**Determination of the biaxial strain in the (11-20) plane at which TiCrC2 (R-3m) attains a target mean nearest-neighbour distance**

The biaxial strain in the (11-20) plane at which the mean nearest-neighbour distance of TiCrC2 (R-3m) reaches 2.0433 Å, within 0.0020 Å, was sought by calculations at the PET-OMAD-S level with UPET 0.3.1. For this search, computations are limited to the settings -1.5, -0.75, 0, +0.75 and +1.5 %.

The first run, at 0 %, gave 2.0592 Å. A value that is too high has been obtained up to this point. Since stretching a crystal usually moves its atoms apart, the setting −1.5 % is selected next, and the result is 2.0269 Å. According to a straight line through the last two runs, the target lies at about −0.74 %. The closest setting available, −0.75 %, gave 2.0429 Å. The tolerance is met, and the search is concluded with three runs in total.